## Searching crystals that contain germanium for a target minimum direct gap

Which of these 11 crystals that contain germanium has a minimum direct gap of 1.870 eV, to within 0.050 eV? We find out by calculating candidates one after another with r2SCAN in the unnamed plane-wave code. The crystal structures had been relaxed beforehand with rVV10.

Each candidate's mean atomic mass is known beforehand and is listed here.

```
candidate	mean atomic mass (u)
GeSnSb4S8 (C2/m)	66.8
GeBiSb3S7 (P3m1)	72.6
Y2Ge2Te5 (P-3m1)	106.8
GeSnO2 (P4/nmm)	55.8
Sc2Ge2Te5 (P-3m1)	97.0
InGe2SbTe5 (P3m1)	113.3
Lu2Ge2O5 (P-3m1)	63.9
GeSnSb4Te8 (C2/m)	121.4
Ge2SeS (Amm2)	64.1
MgHfGe2O5 (P3m1)	47.6
GeSnSe2 (Pmc2_1)	87.3
```

Earlier work on crystals that contain germanium gives a useful rule of thumb: higher mean atomic mass, mostly smaller minimum direct gap. That is what steers the next pick. First up is GeSnO2, with a minimum direct gap of 2.273 eV. Since the value is too high, we try GeBiSb3S7, which has a higher mean atomic mass of 72.6 u. Result: 0.628 eV. The straight line through the two most recent results hits the target at about 59.9 u in mean atomic mass. Nearest remaining is Lu2Ge2O5, at 63.9 u, giving 1.097 eV. That wraps up the search. Going by the results so far and the rule we used to guide it, the crystal we want should have a mean atomic mass between 55.8 u and 63.9 u, but none of the untried candidates falls in that range. The closest result was GeSnO2's, at 2.273 eV.